The task is to find, among 13 films that contain silicon, one with an electron affinity of 3.6 eV to within 0.1 eV. Candidates are calculated one by one with r2SCAN in GPAW. The crystal structures had previously been relaxed with PBEsol. The table below lists the band gap for each candidate, taken from earlier calculations.

```
candidate       crystal structure                               film  band gap (eV)
Si3Sn(010)                   Fmm2                   19.2 Å, H-capped           0.60
BaAlSiH(11-20)               P3m1                             10.8 Å           0.67
Si2Ge5C(11-20)               P3m1                              7.5 Å           0.56
SiGe2C(11-20)                P3m1                              7.1 Å           0.31
Si3GeBr(010)                    –  13 Å, H-capped, Br at the surface           0.68
Si3GeH(010)                     –   13 Å, H-capped, H at the surface           0.81
SiGe3(11-20)                 P3m1                   11.8 Å, H-capped           1.17
SiC(10-10)                 P6_3mc                   10.7 Å, H-capped           2.99
Si2GeC(100)                Pmn2_1                              6.7 Å           0.48
HfSiC2(11-20)                P3m1                              8.3 Å           1.24
SiGe3Sn2(100)                Imm2                    4.2 Å, H-capped           1.37
SiC2(11-20)                 P-3m1                              4.4 Å           0.30
SiGe2Sn(11-20)               P3m1                    4.1 Å, H-capped           2.87
```

Within films that contain silicon, earlier work shows that a smaller electron affinity is mostly found together with a larger band gap, and candidates are chosen accordingly.

1. The search begins with SiGe2Sn(11-20), which gives 2.7 eV.
2. The value lies below the target, so SiGe3Sn2(100), whose band gap of 1.37 eV is smaller, is calculated next, giving 3.6 eV.

With the target of 3.6 eV met within the tolerance, the search ends here, after two runs, with this crystal.